Adjustment of biaxial strain in the (001) plane to set the density of TaW2 (Fmmm)

Calculations with PBE in the unnamed plane-wave code were used to find the biaxial strain in the (001) plane giving TaW2 (Fmmm) a density of 17.758 g/cm³, within 0.050 g/cm³. Only the settings -2.4, -1.2, 0, +1.2 and +2.4 % were available for the runs.

A first run at 0 % gave 18.181 g/cm³.

The next setting, +2.4 %, was chosen on the side indicated by the fact that stretching a crystal usually lowers its density, as the value so far was too high. It gave 17.742 g/cm³.

With this the target was reached within the tolerance. The search took two runs in total.

Interpolation between the runs put the exact value of 17.758 g/cm³ at about +2.31 %.